Which of 12 films with (11-20) faces has an ionisation energy of 4.8 eV, within 0.1 eV? The ionisation energy is calculated for one candidate at a time with PBE+D3 in SIESTA 5.4.2. All structures used here had previously been relaxed with PBEsol. For each candidate, the band gap is already known from earlier calculations:

```
candidate,crystal structure,film,band gap (eV)
Ga5AsP4(11-20),R3m,7.8 Å,1.174
InAlN2(11-20),P3m1,9.9 Å,1.141
Al4GaSb3P2(11-20),R3m,8.3 Å,0.810
SrClF(11-20),P6_3/mmc,6.2 Å,5.164
ZnCdNCl(11-20),R3m,3.5 Å,1.762
AlGaInSb3(11-20),P3m1,8.9 Å,0.780
GaBSbAs(11-20),R3m,7.7 Å,0.657
Al3Ga2SbAs4(11-20),R3m,4.1 Å,1.707
In5BiSb4(11-20),R3m,7.0 Å,0.158
GaIn3P4(11-20),R3m,4.1 Å,1.864
Zn5Se2S3(11-20),R3m,5.8 Å,2.811
ZnCd3Se2S2(11-20),R3m,8.2 Å,1.901
```

In earlier results for films with (11-20) faces, band gap and ionisation energy have mostly risen together, a larger band gap going with a higher ionisation energy. This helps decide which candidate to try.

1. For the first candidate, Zn5Se2S3(11-20), the result is 6.1 eV.
2. Too high, so In5BiSb4(11-20) is tried next, with a smaller band gap of 0.158 eV. Its result is 4.3 eV.
3. Joining the last two results with a straight line points to a band gap of roughly 0.895 eV. Of those left, Al4GaSb3P2(11-20), at 0.810 eV, is nearest. It gives 4.8 eV.

This crystal is the one that was looked for, so the search ends after three runs.